Target: minimum direct gap = 2.00 eV ± 0.07 eV. Candidates: 9 crystals that contain aluminium. Method: PBE in GPAW, one candidate per run. Before the calculations reported here, each structure was relaxed using PBEsol.

The mean atomic mass of each candidate, known beforehand, is given in the table.

```json
[
  {"candidate": "AlInP2", "structure": "P-4m2", "mean atomic mass (u)": 50.9},
  {"candidate": "Al2GaInN4", "structure": "Cm", "mean atomic mass (u)": 36.8},
  {"candidate": "Al2InP3", "structure": "P3m1", "mean atomic mass (u)": 43.6},
  {"candidate": "Al4GaSb5", "structure": "Imm2", "mean atomic mass (u)": 78.6},
  {"candidate": "AlGa2In3N6", "structure": "Cm", "mean atomic mass (u)": 49.6},
  {"candidate": "Al4Bi2O9", "structure": "Pbam", "mean atomic mass (u)": 44.7},
  {"candidate": "AlGaB2N4", "structure": "Cm", "mean atomic mass (u)": 21.8},
  {"candidate": "Mg2AlTlI8", "structure": "Cmmm", "mean atomic mass (u)": 107.9},
  {"candidate": "AlB2PN2", "structure": "P3m1", "mean atomic mass (u)": 17.9}
]
```

In earlier results for crystals that contain aluminium, the minimum direct gap mostly falls as the mean atomic mass rises: a higher mean atomic mass goes with a smaller minimum direct gap. The candidates are chosen accordingly.

1. The first run, on AlInP2, yields 1.76 eV.
2. Too low. Next: Al2InP3, with a lower mean atomic mass (43.6 u). Result: 1.96 eV.

This is the crystal sought. The search is complete after two runs.